### Finding the thickness of a film with (10-11) faces at which CaMg2Sb2 (P-3m1) has a desired band gap

To establish the thickness of a film with (10-11) faces at which the band gap of CaMg2Sb2 (P-3m1) equaled 0.98 eV to within 0.01 eV, a series of PBE+D3 calculations was run in VASP. The geometries were taken from an earlier relaxation with r2SCAN. Only the settings 7.1, 10.6, 14.2 and 17.7 Å were available for the calculations.

At 7.1 Å, the initial run resulted in 1.15 eV. With the first result too high at an end of the available range, all remaining candidates lay on a single side. 10.6 Å was tried next and gave 0.99 eV. The result was accordingly accepted as matching the target of 0.98 eV, and the search was stopped.